Screening crystals that contain chlorine for a given mean nearest-neighbour distance

The task is to pick out, from 10 crystals that contain chlorine, a crystal whose mean nearest-neighbour distance is 2.7622 Å within 0.0100 Å. Candidates are run one after another with PBE+D3(BJ) in the unnamed code.

The table gives the mean atomic mass of every candidate, already known before the search.

```
candidate,structure,mean atomic mass (u)
Cd2AsCl,R3m,84
HfTiCl8,P2,51
Li3AgAuCl5,Imm2,50
Cd2SbCl,R3m,96
PdPtCl4,Pc,74
LuCuCl2F2,P4mm,58
CuCl2,P4/mmm,45
PCl5,P2_1/c,35
AlCuCl4,P2/m,39
ZnCdBrCl3,P3m1,61
```

Within crystals that contain chlorine, earlier results suggest that a higher mean atomic mass mostly means a larger mean nearest-neighbour distance. Candidates picked with that in mind.

The first crystal calculated is PdPtCl4, giving 2.3109 Å.

The value is too low, so the next pick has a higher mean atomic mass. Cd2SbCl, with 96 u, gives 2.7637 Å.

This is the crystal sought (target 2.7622 Å). Search stopped after two runs.